## Which of the crystals that contain iron has the wanted density of states near the Fermi level

To find which of 11 crystals that contain iron comes within 0.020 states/eV per atom of a density of states near the Fermi level of 0.408 states/eV per atom, I ran PBEsol in SIESTA 5.4.2 for one candidate at a time. Structure relaxation was done earlier, with r2SCAN.

The candidates and their known mean atomic masses are as follows.

| candidate | mean atomic mass (u) |
|---|---|
| BaSc2FeO6 (R-3) | 37.9 |
| SrYFe2O5 (P4/mmm) | 40.9 |
| FeSn (P6/mmm) | 87.3 |
| Fe2NiPt5 (I4/mmm) | 143.2 |
| RbFeCl3 (P6_3/mmc) | 49.5 |
| BaHfFe2O6 (P4/mmm) | 52.4 |
| MnFe2Pt5 (I4/mmm) | 142.8 |
| BaZrFe2O6 (P4/mmm) | 43.6 |
| LuFe2BiO6 (P4/mmm) | 59.2 |
| Fe3Ge (P6_3/mmc) | 60.0 |
| LaFeO3 (cubic perovskite) | 48.6 |

Among crystals that contain iron, a higher mean atomic mass has mostly gone with a higher density of states near the Fermi level in earlier results. That guided the choice here.

The first candidate is FeSn, with a density of states near the Fermi level of 0.784 states/eV per atom.

Too high. I moved to a lower mean atomic mass with SrYFe2O5 (40.9 u), which gives 0.419 states/eV per atom.

This is the crystal I was looking for, so the search ends here.